For Ta (bcc), we searched for the biaxial strain in the (001) plane at which the volume per atom equals 17.85 Å³ to within 0.02 Å³, using r2SCAN as implemented in the unnamed plane-wave code. The setting can take only the values -1.5, -0.75, 0, +0.75 and +1.5 %, and no other values were available for the calculations.

The first run, at 0 %, gives 18.04 Å³. Our value is too high. We know that stretching a crystal usually gives it more volume, so the next setting to try is -1.5 %, and it yields 17.84 Å³. This is within the tolerance, so the search is complete.